Which crystal should we pick? The candidates are 12 crystals that contain fluorine. The goal is a minimum direct gap of 9.53 eV, within 0.30 eV. We compute the minimum direct gap of each candidate separately, with PBE0 in VASP. All structures had already been relaxed with PBE+D3(BJ). The calculations here used those structures.

We already know the mean atomic mass for every candidate. Here it is:

```
candidate,structure,mean atomic mass (u)
NaYI2F2,R3m,67.28
InH4NF4,I4/mcm,20.89
SnF4,P2/c,38.94
ScH4NF4,I4/mcm,13.90
CdF2,rutile,50.14
AlH4NF4,I4/mcm,12.10
GaH4NF4,I4/mcm,16.38
ZrHfCl4F4,P2,48.75
Br2Cl3F3,Cm,40.39
HgF2,rutile,79.53
YAgI2F2,R3m,81.43
MgF2,rutile,20.77
```

We can use a trend seen in crystals that contain fluorine. Those with a higher mean atomic mass mostly have a smaller minimum direct gap. We start with SnF4. The result is 6.33 eV. Since the value is too low, a crystal with a lower mean atomic mass is chosen next. This is ScH4NF4, with 13.90 u, and it gives 8.89 eV. With the result below the target, the search moved to AlH4NF4, whose mean atomic mass is lower at 12.10 u, and obtained 9.61 eV. That does it. AlH4NF4 gives 9.61 eV and meets the target of 9.53 eV, after three runs.